Which of 12 crystals that contain aluminium has a formation energy of -0.549 eV/atom, within 0.100 eV/atom? We calculated the formation energy for one candidate at a time with r2SCAN in VASP.

The table gives the mean nearest-neighbour distance of each candidate, taken from earlier calculations.

| candidate | structure | mean nearest-neighbour distance (Å) |
|---|---|---|
| Al6Sb5As | Cm | 2.606 |
| Al3Co4Si | R3 | 2.314 |
| Zn3Al5 | P2/m | 2.774 |
| Mg2AlGa3O8 | R-3m | 1.949 |
| Al2Ga2AsN3 | Cm | 1.993 |
| LuAlO3 | P2_1/m | 1.967 |
| ZrTiTaAl5 | P4/mmm | 2.822 |
| Al3GaIn2As6 | Cm | 2.479 |
| Hf2AlCu | Heusler | 2.838 |
| AlIr | Pnma | 2.533 |
| Al3Pd4Pb | R3 | 2.564 |
| La2LuAlO6 | P-6m2 | 2.095 |

Earlier results for crystals that contain aluminium suggest that the formation energy is mostly higher where the mean nearest-neighbour distance is larger, and the search uses this as a guide.

Starting with ZrTiTaAl5, we obtain -0.401 eV/atom.

Above the target, hence a smaller mean nearest-neighbour distance: Zn3Al5, with 2.774 Å, gives 0.052 eV/atom.

Zn3Al5 does not follow the rule of thumb: its result lies further from the target, so the mean nearest-neighbour distance alone is not enough. We continued. Since the result was too high, Al3Pd4Pb was chosen next for its smaller mean nearest-neighbour distance of 2.564 Å. A value of -0.649 eV/atom was obtained.

So this is the one, and the search is complete after three runs.